Goal: a formation energy of −3.478 eV/atom, within 0.100 eV/atom, among 11 crystals of space group P4mm. Method rSCAN, program VASP, one crystal per run. Known mean atomic mass for all candidates:

| candidate | mean atomic mass (u) |
|---|---|
| HfPbO3 | 87 |
| ZrSnO3 | 52 |
| CuPtIrRu | 138 |
| Ba2TiSnO6 | 54 |
| HfTiPb2O6 | 74 |
| Cs2Na2TeS | 79 |
| BaTiO3 | 47 |
| HfSnPb2O6 | 81 |
| NbSnPb2O6 | 72 |
| ZrSnPb2O6 | 72 |
| AlCuIrRu | 96 |

Among crystals of space group P4mm, those with a higher mean atomic mass have mostly had a higher formation energy in earlier results, so the search uses mean atomic mass as a guide.

The first candidate, ZrSnO3, gives −2.663 eV/atom.

Too high, so the search moves to a lower mean atomic mass. BaTiO3, with 47 u, gives −3.422 eV/atom.

This crystal fits. No further candidates checked.